Adjusting the biaxial strain in the (010) plane to reach a required band gap of GeSn3O8 (Pmmm)

The question is at which biaxial strain in the (010) plane the band gap of GeSn3O8 (Pmmm) reaches 0.64 eV, within 0.02 eV. This is answered by calculations with LDA in CP2K 2026.2. Prior to these calculations, the geometries were relaxed using another method, r2SCAN. Runs can only be performed at the following settings: -1, -0.5, 0, +0.5 and +1 %.

Starting at -1 %, the result is 0.74 eV. The first run was made at an extreme of the available settings, and its result was too high. Only settings on one side therefore remain, so 0 % was tried next. This gave 0.56 eV. The linear estimate based on the last two points is about -0.44 %. Since -0.5 % is the nearest setting that can be used, it was run next and yields 0.65 eV. That lies within the tolerance, and no further runs were needed.